The task is to find the strain along [001] under uniaxial stress at which the volume per atom of V2NiO6 (P-1) reaches 10.44 Å³, within 0.01 Å³. PBEsol calculations in the unnamed code provide the answer. The setup permits calculations at -2, -1, 0, +1 and +2 % and at no other settings.

The search begins at +1 %, which gives 10.54 Å³.

The current result is too high, and stretching a crystal usually gives it more volume. The search therefore tries -1 % next and obtains 10.44 Å³.

This lies within the tolerance around the target of 10.44 Å³, so the search stops after two runs.